### Finding a given ionisation energy among films with (001) faces

I looked for a crystal among 12 films with (001) faces with an ionisation energy of 5.84 eV within 0.10 eV, calculating one candidate at a time with RPBE in VASP 6.6.1. Structure relaxation was done earlier, with PBE. Below is the band gap of each candidate, taken from earlier calculations.

```
candidate     crystal structure                    film  band gap (eV)
SnF2(001)              P4_12_12                  19.3 Å            3.5
BiAsO4(001)              I4_1/a                   5.9 Å            2.6
PbTe(001)             rock salt                   6.6 Å            1.3
KSeClO3(001)                  –  7 Å, Se at the surface            1.1
KClO4(001)                    –   7 Å, O at the surface            5.5
AgCl(001)             rock salt                  11.2 Å            1.3
HfTiO4(001)                P2/c                  10.3 Å            2.2
SrMgO2(001)                Pnma                  17.1 Å            2.8
SrMoO4(001)              I4_1/a                  12.2 Å            3.7
SiGeO4(001)                P2/c                   4.7 Å            3.6
KSClO3(001)                   –   7 Å, S at the surface            2.2
Ge(001)                 diamond         8.6 Å, H-capped            1.1
```

Earlier results for films with (001) faces point to a rule that holds for most of them: a larger band gap goes with a higher ionisation energy. The candidates were picked on that basis. Ge(001) comes first. The calculation gives 4.77 eV. The result is below the target, so I took BiAsO4(001), with a larger band gap of 2.6 eV. It gives 7.16 eV. The result is above the target, so I took AgCl(001), with a smaller band gap of 1.3 eV. It gives 5.49 eV. The value is too low, so a larger band gap is needed. HfTiO4(001), at 2.2 eV, gives 5.94 eV. This is the crystal I was looking for, so the search ends here.